**Search for a target Young's modulus among crystals that contain aluminium**

The question was which of 11 crystals that contain aluminium had a Young's modulus of 68 GPa, within 8 GPa. I calculated the Young's modulus for one candidate at a time with PET-OMat-S in UPET. Values of volume per atom for all candidates were available from earlier calculations, as follows:

| candidate | structure | volume per atom (Å³) |
|---|---|---|
| TiAlCoNi | P4mm | 12.7 |
| Al5GaAs3P3 | P3m1 | 22.2 |
| AlGa3Sb2P2 | Cm | 25.2 |
| AlCo2Cu2 | I4/mmm | 11.5 |
| Al2CoNiO6 | R3 | 9.1 |
| Ti6CrAlC4 | P-6m2 | 12.4 |
| Al7Pb | P4/mmm | 18.9 |
| MnAl4HgSe8 | F-43m | 23.1 |
| TiAl2W3C2 | P3m1 | 13.5 |
| AlIn2BiAs2 | Cm | 30.5 |
| AlGaIn2Sb2As2 | Pm | 29.9 |

Earlier results for crystals that contain aluminium showed that those with a larger volume per atom mostly had a lower Young's modulus, so I used that to guide the choice.

My first pick was AlGa3Sb2P2, with a result of 88 GPa. Since the value was too high, I went for AlGaIn2Sb2As2, with a larger volume per atom of 29.9 Å³. It came out at 64 GPa. That matched the target of 68 GPa within the tolerance, which made this crystal the answer.